## Finding the biaxial strain in the (0001) plane at which Cs2TiGe3O9 (P6_3/m) reaches a given minimum direct gap

Using PBE in VASP, we search for the biaxial strain in the (0001) plane at which the minimum direct gap of Cs2TiGe3O9 (P6_3/m) lies within 0.01 eV of 3.04 eV. The setting cannot be varied freely here, because results can be obtained at -1.5, -0.75, 0, +0.75 and +1.5 % and at no other values.

Starting at 0 %, we find 3.07 eV.

The value is above the target. Since one run alone does not show the direction, we try +1.5 % next and obtain 3.01 eV.

Drawing a straight line through the last two results, we expect the target near +0.75 %. We therefore run at +0.75 %, the closest setting available, and obtain 3.04 eV.

This falls within the tolerance, and with it the search ends after three runs in all.